Among 11 crystals that contain silver, we look for a mean nearest-neighbour distance of 2.546 Å, allowing 0.020 Å. Candidates are calculated one after another with PBEsol in the unnamed code.

For all candidates, the mean atomic mass is known in advance:

```
candidate     structure  mean atomic mass (u)
Zn2CuAg          P4/mmm                  75.5
TaAl3Ag2           P4mm                  79.6
AlAgSiTe2Se2         C2                  82.3
NbAl2Co8Ag         P3m1                  60.5
CuAg3Ge4P4S4        R3m                  58.1
AlCuAg2            P3m1                  76.6
Ag5PS4ICl            Pm                  71.7
LiAgBi2O6            R3                  62.9
Mg2AlAgS4         I-42m                  39.0
KNa2AgO2           I4mm                  37.5
Al2CuAg            P3m1                  56.3
```

Among crystals that contain silver, a higher mean atomic mass has mostly gone with a larger mean nearest-neighbour distance in earlier results. We use this to pick candidates.

Our first calculation, for AlCuAg2, yields 2.624 Å. The value is above the target. The next candidate should have a lower mean atomic mass. Ag5PS4ICl has 71.7 u, and it gives 2.344 Å. A straight line through the last two results puts the target at a mean atomic mass of about 75.2 u. The closest remaining candidate is Zn2CuAg (75.5 u), which gives 2.568 Å. The search ends without a hit. Going by the results so far and the rule we followed, the mean atomic mass of the wanted crystal should lie between 71.7 u and 75.5 u. None of the untried candidates meets this. For reference, the nearest result was 2.568 Å, for Zn2CuAg.